Selection of crystals that contain magnesium by band gap

The question was which of 11 crystals that contain magnesium had a band gap of 2.469 eV, within 0.100 eV. The band gap was calculated for one candidate at a time with HSE06 in VASP 6.6.1. Structural relaxation had been done beforehand with r2SCAN.

The mean atomic mass was already known for each candidate and is listed below.

| candidate | mean atomic mass (u) |
|---|---|
| Mg4Bi2O (I4/mmm) | 76 |
| MgCdSnO3 (Pmm2) | 51 |
| MgHg3Te4 (P-43m) | 142 |
| MgSe (wurtzite) | 52 |
| MgCN2 (P6_3/mmc) | 16 |
| Mg3ZnW4N8 (C2/m) | 62 |
| MgZnCd3Te5 (R3m) | 106 |
| MgSnBi2 (R3m) | 140 |
| Ba2MgMoO6 (Fm-3m) | 49 |
| MgCd3Se4 (P-43m) | 85 |
| Mg4BeCdTe6 (Cm) | 82 |

Among crystals that contain magnesium, a higher mean atomic mass had mostly gone with a smaller band gap in earlier results. The choice was guided by this.

The search began with MgSe, which gave 3.640 eV. The value lay above the target, so Mg4BeCdTe6, with a higher mean atomic mass (82 u), followed. It gave 2.994 eV. A linear estimate from the last two results placed the target near a mean atomic mass of 106 u. The closest candidate left was MgZnCd3Te5, with 106 u, which gave 1.715 eV. A straight line through the last two results put the target at a mean atomic mass of about 92 u. Of the remaining candidates, MgCd3Se4 came nearest, at 85 u, and it gave 2.036 eV. After four runs, the search ended without a match. The results so far and the rule that guided the search placed the mean atomic mass of the wanted crystal between 82 u and 85 u, but none of the untried candidates fell in that range. The closest result was that of MgCd3Se4, at 2.036 eV.